The question here is which pressure brings the mean nearest-neighbour distance of Si3P4 (P6_3/m) to 2.2242 Å, with a tolerance of 0.0010 Å. The runs were done with PBE in VASP 6.6.1. The set of possible settings is limited to 0, 1, 2, 3 and 4 GPa.

At 2 GPa, the first result is 2.2384 Å. Because pressure usually brings the atoms closer together, a value that is too high calls for 4 GPa next. This run gives 2.2242 Å. This result is close enough to 2.2242 Å, so we stop here.